Calculations with VASP 6.6.1 at the r2SCAN (shifted to the r2SCANh gap) level are used to find the strain along [001] under uniaxial stress at which MgPbP2 (I-42d) has a median optical transition energy of 3.788 eV ± 0.005 eV. No runs are provided outside the set 0, +0.8, +1.6 and +2.4 %.

The search starts at 0 %, which gives 3.851 eV. The search started at an end of the setting range. That run gave a value above the target, so the remaining candidates all lie on one side of it. +0.8 % is next and gives 3.821 eV. The last two runs, joined by a straight line, give an estimate of +1.68 %. At +1.6 %, the nearest setting available, the result is 3.789 eV. This is within the tolerance, and the search ends.